Search over the pressure for a specified lattice parameter c in Nd2TiZnO6 (P4/mmm)

Target: a lattice parameter c of 7.91 Å for Nd2TiZnO6 (P4/mmm), within 0.01 Å. The setting varied is pressure, and each run is carried out with rigid-ion Morse in LAMMPS. The workflow supports runs at the following settings only: 0, 5, 10 and 15 GPa.

The search begins with a run at 0 GPa. The result is 8.01 Å. Because pressure usually shortens the lattice parameters and the current value is too high, the workflow selects 10 GPa as the next setting. It returns 7.82 Å. The last two runs, joined by a straight line, point to about 5.3 GPa. Running at the nearest available setting, 5 GPa, gives 7.91 Å. The result is close enough to 7.91 Å, and the search stops here after three runs.